At which share of Al replaced by Sn does the lattice parameter a of Nb2AlC (P6_3/mmc) come to 3.100 Å, within 0.001 Å? We answer this with PBEsol runs in the unnamed plane-wave code. We can run the calculations only at 0, 5.56, 12.5 and 25 %.

We start at 25 % and get 3.125 Å.

The first run sits at an end of the available settings and comes out too high. That leaves settings on one side only. Next is 12.5 %, which gives 3.102 Å.

Right direction, too short a step. The next run at 0 % gives 3.090 Å.

Since the results at 0 % and 12.5 % bracket the target, we try 5.56 %, which lies in between, and get 3.096 Å.

The target of 3.100 Å lies between the results for 5.56 % and 12.5 %, which are neighbouring settings, but neither result falls within the tolerance. The closest is 12.5 %, with 3.102 Å. A straight line between the two results reaches the target at about 10.2 %. The search ends without a match.